Among 12 crystals of three elements, we look for a minimum direct gap of 2.9 eV, allowing a tolerance of 0.1 eV. The minimum direct gap is computed with r2SCAN+D4 in VASP 6.6.1, one candidate at a time.

For each candidate, the formation energy from earlier calculations is given in the table below.

| candidate | structure | formation energy (eV/atom) |
|---|---|---|
| InBiSe3 | R3m | -0.550 |
| In2TeSe | P6_3mc | -0.542 |
| CsCN | Amm2 | -0.433 |
| Al2SbAs | P3m1 | -0.367 |
| CdH2O2 | P3m1 | -0.986 |
| AgInTe2 | P-4m2 | -0.343 |
| BiSCl | Pnma | -0.843 |
| CsKS | half-Heusler | -1.216 |
| MgZn3Te4 | P3m1 | -0.663 |
| GaBN2 | P-4m2 | -0.727 |
| Cs3BiBr6 | Fm-3m | -1.699 |
| MgHgS2 | P-4m2 | -0.966 |

In crystals of three elements, as earlier results show, those with a higher formation energy mostly have a smaller minimum direct gap. The search is directed accordingly.

We start with AgInTe2, which gives 0.3 eV. Because this is too low, the search moves to CdH2O2, a crystal with a lower formation energy of -0.986 eV/atom. Its result is 2.4 eV. The last two results define a straight line that reaches the target at a formation energy of about -1.139 eV/atom. The nearest candidate still available is CsKS, with -1.216 eV/atom, and its result is 2.9 eV. This value agrees with the target of 2.9 eV within the tolerance, so this crystal is the one looked for.